Search over biaxial strain in the (001) plane for the wanted volume per atom of In6AsP5 (C222)

The question for In6AsP5 (C222) is at which biaxial strain in the (001) plane its volume per atom reaches 26.656 Å³, within 0.030 Å³. We are answering it with GFN1-xTB calculations in tblite. The available settings are -2.4, -1.6, -0.8 and 0 %, and nothing in between can be run.

We started at 0 % and got 26.825 Å³.

So far the result is too high. Since stretching a crystal usually gives it more volume, we moved to -0.8 % next, and that gave 26.665 Å³.

That is within the tolerance, so the search ends here after two runs.